## Which of the crystals of space group Cm that contain nitrogen has the Young's modulus we want?

Here we have 10 crystals of space group Cm that contain nitrogen, and we look for one with a Young's modulus of 270.46 GPa, within 10.00 GPa. The Young's modulus is calculated for one candidate at a time with PET-OMAD-S in UPET 0.3.1. Before we start, it helps to look at the volume per atom of each candidate. These values come from earlier calculations:

| candidate | volume per atom (Å³) |
|---|---|
| AlB3N4 | 7.0 |
| Al3Ga3As2N4 | 13.9 |
| Y3Sc2Al3N8 | 11.3 |
| YAl2InN4 | 13.5 |
| LuScIn2N4 | 12.3 |
| TaNbCN | 11.0 |
| Mg2Be4PN3 | 9.5 |
| Zr3Hf3SiC2N3 | 13.1 |
| YAl2Ga3N6 | 12.0 |
| YGa4InN6 | 13.0 |

To choose well, we use what earlier results show for crystals of space group Cm that contain nitrogen, namely that a larger volume per atom mostly comes with a lower Young's modulus.

The first candidate is YGa4InN6, which gives 166.69 GPa.

We are below the target, which points to a smaller volume per atom. The next candidate is Y3Sc2Al3N8, with a volume per atom of 11.3 Å³, and it gives 270.29 GPa.

We have found our crystal, so the search is finished.